### Choosing the biaxial strain in the (001) plane that gives CdHgSeS (Pmm2) a wanted mean nearest-neighbour distance

We look for the biaxial strain in the (001) plane at which CdHgSeS (Pmm2) has a mean nearest-neighbour distance of 2.623 Å. A deviation of up to 0.001 Å is accepted. The calculations use PBE in VASP 6.6.1. The only settings that can be computed are 0, +1.2, +2.4 and +3.6 %.

At 0 %, the first run gives 2.615 Å.

At this point the value is too low. The relevant fact is that stretching a crystal usually moves its atoms apart. This points to +1.2 % as the next setting. The run gives 2.622 Å.

This value is close enough to 2.623 Å. The search ends after two runs.